The volume per atom of 14 crystals that contain potassium is calculated one candidate at a time, with PBE+U in VASP, until one comes within 0.30 Å³ of 29.88 Å³.

For each candidate, the mean atomic mass is known in advance. The values are:

```
candidate    structure  mean atomic mass (u)
KFe11O17           R3m                    32
K3NiF6             P-1                    29
Cs2K2Co3O5         P-1                    50
K3CrGe2O7         C2/c                    33
K2MnSe2O6         R-3m                    35
K3VB2O6           Pnnm                    24
K3MnSn2O7         C2/c                    40
K2GdIn7           Cmcm                   104
K2Cr2Sb2O7        C2/m                    41
K2MnFeF8        P2_1/c                    28
K2Na4Ni2O5    P4_2/mnm                    28
KSrVO4      P2_12_12_1                    35
CsK2Co3F9     P6_3/mmc                    37
K4ZnFe3F12        Amm2                    31
```

For crystals that contain potassium, a higher mean atomic mass has in earlier results usually been accompanied by a larger volume per atom. The next candidate was selected accordingly.

1. K3MnSn2O7 is calculated first and gives 19.65 Å³.
2. The result lies below the target, so K2GdIn7, whose mean atomic mass is higher at 104 u, is calculated next. It yields 29.98 Å³.

As the result lies within the tolerance, the search ended with this crystal.